Using LDA in SIESTA, I went through 10 films with (110) faces one at a time to find one with a surface energy of 2.464 J/m², allowing 0.080 J/m². The mean nearest-neighbour distance of each candidate was already known from earlier calculations:

```
candidate      crystal structure    film  mean nearest-neighbour distance (Å)
Li2InPd(110)               F-43m   8.9 Å                                 2.64
MgO(110)               rock salt  13.5 Å                                 2.05
Cu2AuSn3(110)               C2/m   8.2 Å                                 2.59
MgCdAg2(110)             Heusler   4.7 Å                                 2.81
GeSnSb2(110)               I-42d   5.7 Å                                 2.74
Ti2C(110)                  Fd-3m   4.3 Å                                 2.07
ZrTiSi2(110)              Pmn2_1   9.7 Å                                 2.49
InSb(110)            zinc blende   9.1 Å                                 2.80
GaSb(110)            zinc blende  12.8 Å                                 2.63
ZnTe(110)            zinc blende  13.1 Å                                 2.59
```

Earlier results for films with (110) faces showed that those with a larger mean nearest-neighbour distance mostly had a lower surface energy, so I used that to guide the choice.

1. I started with InSb(110), which gave 0.541 J/m².
2. That was too low, so I took a crystal with a smaller mean nearest-neighbour distance next: Ti2C(110), with a mean nearest-neighbour distance of 2.07 Å. It gave 2.341 J/m².
3. Since the value was too low, I went for MgO(110), with a smaller mean nearest-neighbour distance of 2.05 Å. It came out at 2.720 J/m².

No untried candidate had a mean nearest-neighbour distance between 2.05 Å and 2.07 Å, which is where the results and the search rule placed the crystal we were after. I closed the search at that point. The closest value came from Ti2C(110), at 2.341 J/m².